# Screening crystals of space group I-42d for a target formation energy

Sought among 9 crystals of space group I-42d: a formation energy of -0.49 eV/atom, within 0.08 eV/atom. Candidates are calculated one at a time with SevenNet-l3i5 in SevenNet. Each candidate's volume per atom is already known from earlier calculations:

```
candidate	volume per atom (Å³)
ZnBeO2	9.292
ZnBeS2	17.074
CdSiSb2	31.373
AlCuO2	11.375
CdGeP2	23.174
CaGeH2O4	10.541
ZnBeSe2	20.421
SrGeH2O4	11.711
SiO2	15.712
```

For crystals of space group I-42d, earlier results link a larger volume per atom mostly to a higher formation energy. The choice of candidates follows this. Candidate 1 is CdSiSb2, with a formation energy of 0.06 eV/atom. The value is above the target, so the next candidate has a smaller volume per atom. This is CdGeP2 (23.174 Å³), which gives -0.11 eV/atom. Above the target, so a smaller volume per atom is tried next. ZnBeSe2, at 20.421 Å³, gives -0.76 eV/atom. The results and the search rule point to a volume per atom between 20.421 Å³ and 23.174 Å³. No untried candidate falls inside that range, so the search stops here. The closest was ZnBeSe2, at -0.76 eV/atom.